Which of 11 crystals that contain tantalum has a Young's modulus of 216.91 GPa, within 10.00 GPa? We calculate the Young's modulus for one candidate at a time, with PET-MAD-S 1.6 in UPET. The table lists the volume per atom of each candidate as obtained in earlier calculations.

```
candidate  structure  volume per atom (Å³)
TaSi2Ge2C       P3m1                 18.27
TaW2SiGe5         Cm                 15.09
TaNb2VN4        Pmm2                 10.34
TaNb5P6         Imm2                 15.94
Ta2Nb2CN3       P3m1                 11.06
Ta5Nb           P2/m                 18.18
TaNbC2            Pm                 11.22
Hf6Ta         I4/mmm                 21.75
ZrTa4C5         R-3m                 11.47
Ta3WC2         P-3m1                 13.44
Zr2TaNbN4      P-6m2                 11.26
```

Earlier results show that for crystals that contain tantalum the volume per atom and the Young's modulus mostly move in opposite directions: a larger volume per atom, a lower Young's modulus. The choice follows this rule. The first candidate is Zr2TaNbN4, with a Young's modulus of 429.82 GPa. This is too high, so next is a crystal with a larger volume per atom: TaNb5P6, with 15.94 Å³. It gives 249.06 GPa. Above target. The next candidate, Ta5Nb, has a larger volume per atom of 18.18 Å³ and gives 85.47 GPa. The search has ended without a match. The results so far and the search rule put the wanted volume per atom between 15.94 Å³ and 18.18 Å³, but no untried candidate falls in that range. The closest result came from TaNb5P6, with 249.06 GPa.